**A target band gap among crystals that contain fluorine**

Which of 15 crystals that contain fluorine comes to a band gap of 6.2 eV, within 0.2 eV, is found by calculating the candidates one after another with PBE+D3(BJ) in CP2K.

The mean atomic mass of every candidate is already known and is listed in the table below.

```
candidate                  mean atomic mass (u)
PbBrF (P4/nmm)                              102
Ca2PF (P-3m1)                                33
CsKF2 (P4/mmm)                               53
Cs3KF4 (Pm-3m)                               64
SrCaF4 (P4/nmm)                              34
CsAgF2 (R-3m)                                70
RbIF2 (R-3m)                                 63
RbMgF3 (cubic perovskite)                    33
CaGeF4 (P4/nmm)                              31
Sr2CaMgF8 (I4/mmm)                           33
CuSbBr2F2 (Pmn2_1)                           64
KF (rock salt)                               29
RbF (rock salt)                              52
CsPbF3 (cubic perovskite)                    79
SrMgF4 (P4/mmm)                              31
```

In earlier results for crystals that contain fluorine, the mean atomic mass and the band gap have mostly moved in opposite directions, so that a higher mean atomic mass meant a smaller band gap. The search follows this trend.

The first candidate is CuSbBr2F2, whose band gap comes out at 0.8 eV. The result is below the target. Turning to a crystal with a lower mean atomic mass, we pick KF (29 u) and get 6.1 eV. That result lies within the tolerance, which makes this crystal the one being sought. The search ends after two runs.